At what biaxial strain in the (11-20) plane does the density of AlGa2As2P (P3m1) reach 4.26 g/cm³, to within 0.01 g/cm³? We answer this with calculations using MACE-MPA-0 in MACE. Calculations are possible at -1.5, -0.75, 0, +0.75 and +1.5 %, but not at any setting in between.

We start at +0.75 %, which gives 4.22 g/cm³. The current value is too low, and stretching a crystal usually lowers its density. This points towards -0.75 %, where the result is 4.30 g/cm³. A linear estimate from the last two runs puts the target at about 0.00 %. The nearest setting we can use is 0 %, giving 4.26 g/cm³. The target of 4.26 g/cm³ is reached at 0 %, which gives 4.26 g/cm³. This took three runs.

The following table gathers the runs described above, listed in the order they were done.

| strain (%) | density (g/cm³) |
|---|---|
| 0.75 | 4.22 |
| -0.75 | 4.30 |
| 0 | 4.26 |